We looked for a crystal among 13 crystals of three elements whose volume per atom is 13.1 Å³, within 0.7 Å³, calculating one candidate at a time using optB88-vdW in SIESTA. The mean atomic mass of every candidate is already known and is listed below.

```
candidate          mean atomic mass (u)
NbMoO5 (I4mm)                        38
AlIn4Sb5 (R3m)                      110
Ge2Sn3C (P3m1)                       86
CdPbP2 (I-42d)                       95
Si3Ge3N8 (Pm)                        30
ScAlO3 (R32)                         24
ZrIrSi (Pnma)                       104
Ca2CoAg (P4/mmm)                     62
K2MgCl4 (I4/mmm)                     35
TaNbP2 (P-6m2)                       84
Zn4Se3S (Pm-3m)                      66
Al4AsN3 (Cm)                         28
AlGa2As3 (P6_3mc)                    65
```

Among crystals of three elements, a higher mean atomic mass has mostly gone with a larger volume per atom in earlier results, and the search uses this.

1. The first candidate is AlIn4Sb5, whose volume per atom comes out at 35.5 Å³.
2. The result lies above the target. We therefore moved to a lower mean atomic mass and tried ScAlO3 (24 u), which gives 10.3 Å³.
3. A straight line through the last two results puts the target at a mean atomic mass of about 34 u. Of the crystals left, K2MgCl4 comes nearest (35 u), and it gives 26.8 Å³.
4. A straight-line estimate through the last two results lands at a mean atomic mass of about 26 u. Since Al4AsN3, at 28 u, is closest among the rest, it was run next and gave 13.5 Å³.

So this is the crystal we were after, and no further candidates need checking.